## Finding the biaxial strain in the (001) plane that gives Ti4Nb4C5 (Cm) a target volume per atom

The volume per atom of Ti4Nb4C5 (Cm) depends on the biaxial strain in the (001) plane, and the task is to find the setting at which it equals 13.156 Å³ within 0.030 Å³. All calculations use PET-OMat-S in UPET. For this question, the available settings are 0, +1.2, +2.4 and +3.6 %. Runs at any setting in between cannot be made.

The search begins at 0 %, where the result is 12.959 Å³.

Stretching a crystal usually gives it more volume, as is known from physics. With the current value too low, this fixes the side on which the next setting lies, and +2.4 % was therefore run. Its result was 13.382 Å³.

The last two runs define a straight line that crosses the target at about +1.1 %. Of the available settings, +1.2 % is closest, and it yields 13.168 Å³.

This is within the tolerance, and the search ends here after three runs.